We have 10 films with (100) faces and want the one whose ionisation energy is 4.793 eV, give or take 0.100 eV. Using PBEsol in Quantum ESPRESSO, we compute the ionisation energy candidate by candidate. We start from known values. Earlier calculations give the following band gaps:

```
candidate        crystal structure    film  band gap (eV)
Zn2TeSe(100)                Pmn2_1   8.3 Å            2.1
Hg5TeSe4(100)                I-4m2   8.8 Å            0.5
NaBiS2(100)                   Fdd2   9.9 Å            0.9
SiO2(100)                 P4_12_12   5.0 Å            5.8
TiO2(100)                     Pbcn   9.1 Å            2.4
KH2N(100)                 P4_2/ncm  12.4 Å            2.1
Cs2SnBrCl5(100)               I4mm   3.7 Å            2.8
CsScF4(100)                  I-4m2   8.1 Å            6.4
BaCaZr2O6(100)                Imm2  11.7 Å            3.8
Li3Al2GaO6(100)               C2/m  13.0 Å            2.5
```

The choice is guided by earlier results for films with (100) faces, in which those with a larger band gap mostly have a higher ionisation energy. First up is BaCaZr2O6(100), with an ionisation energy of 5.527 eV. Above the target, so we choose Cs2SnBrCl5(100), whose band gap of 2.8 eV is smaller, and obtain 6.821 eV. The result for Cs2SnBrCl5(100) moved away from the target, against the rule of thumb, so the band gap is not all that counts. We carry on with the search. Since the result is above the target, we pick NaBiS2(100), with a smaller band gap of 0.9 eV. Result: 4.799 eV. This crystal meets the target, and we stop after three runs.